## Identification of a crystal with a specified maximum atomic spin moment among crystals that contain chromium

Among 14 crystals that contain chromium, the one with a maximum atomic spin moment of 2.670 μB, within 0.060 μB, is sought. The maximum atomic spin moment is calculated with PBEsol in GPAW for one candidate at a time. For each candidate, the volume per atom obtained in earlier calculations is shown below.

| candidate | structure | volume per atom (Å³) |
|---|---|---|
| Cr2Te3 | R-3 | 22.8 |
| KNa2CrF6 | Fm-3m | 16.0 |
| ZrCrN2 | P-6m2 | 9.9 |
| CrFe2B3 | Amm2 | 8.0 |
| CrN | I4/mmm | 8.5 |
| CrCdTe2 | R3m | 31.2 |
| CrFeCoAg | F-43m | 13.2 |
| CrFeNi2 | P4mm | 10.7 |
| CrAs | NiAs type | 15.4 |
| TiCrSe2 | P-3m1 | 16.8 |
| CaY2CrO6 | R-3 | 12.4 |
| NbCrSe2 | P-6m2 | 20.3 |
| Ti2CrN3 | Immm | 9.0 |
| CrSn2 | P6_222 | 19.6 |

Among crystals that contain chromium, earlier results show that the maximum atomic spin moment is mostly larger where the volume per atom is larger. The candidates are chosen with this in mind. A first calculation is made for CrFe2B3, yielding 1.623 μB. A larger volume per atom is sought in the next candidate because the last result lies below the target. This leads to NbCrSe2, with 20.3 Å³, which gives 3.429 μB. From the last two results, a linear estimate points to a volume per atom of roughly 15.1 Å³. Among those left, CrAs is closest with 15.4 Å³. It returns 2.174 μB. Drawing a straight line through the last two points, the target should sit near a volume per atom of 17.3 Å³. TiCrSe2 is nearest among those left, with 16.8 Å³, and comes out at 2.865 μB. A linear estimate from the last two results places the target near a volume per atom of 16.4 Å³. The closest remaining candidate is KNa2CrF6, at 16.0 Å³, which yields 2.695 μB. The target is thereby met within the tolerance, and this crystal is taken as the one looked for.